# Finding the strain along [11-20] under uniaxial stress at which HfSe2 (CdI2 type) reaches a set volume per atom

The task is to find the strain along [11-20] under uniaxial stress at which HfSe2 (CdI2 type) has a volume per atom of 25.01 Å³, to within 0.01 Å³. I use r2SCAN+D3(BJ) in VASP 6.6.1 for the runs. The available settings are -1.5, -1, -0.5 and 0 %. I cannot run the calculation at any other value.

My first run is at 0 % and gives 25.08 Å³. At this point the result was too high. It is known that stretching a crystal usually gives it more volume, so the next run used -1 % and gave 24.92 Å³. From the last two runs, a linear estimate gives roughly -0.44 %. I use -0.5 %, as close as the settings allow, and get 25.00 Å³. The value is within the tolerance, which completes the search in three runs.